# Matching a set mean nearest-neighbour distance among crystals of three elements

This search goes through 12 crystals of three elements, one at a time, until one shows a mean nearest-neighbour distance of 1.709 Å within 0.030 Å. Method: PBEsol in CP2K.

Each candidate is listed with its mean atomic mass, which is already known.

| candidate | mean atomic mass (u) |
|---|---|
| CoNiSe2 (P-3m1) | 68.9 |
| AlSi2Se6 (C222) | 61.9 |
| Cd5Se2S3 (R3m) | 81.6 |
| InAu2Sn (P-6m2) | 156.9 |
| AlAuS2 (P-3m1) | 72.0 |
| Ti8Si5Ge3 (Pm) | 46.3 |
| PbZrO3 (R3m) | 69.3 |
| LaOF (P4/nmm) | 58.0 |
| La2In8Ir (P4/mmm) | 126.2 |
| MgZn3S4 (P3m1) | 43.6 |
| CdPtH6 (R-3) | 39.2 |
| La2IrSn4 (Amm2) | 135.0 |

The choice follows earlier results for crystals of three elements: those with a higher mean atomic mass mostly have a larger mean nearest-neighbour distance as well. Cd5Se2S3 is calculated first and gives 2.566 Å. Since the value is too high, MgZn3S4 is tried next for its lower mean atomic mass of 43.6 u. It gives 2.339 Å. The value lies above the target. A lower mean atomic mass is called for, and CdPtH6, at 39.2 u, gives 1.697 Å. The search ends here, with this crystal as the answer.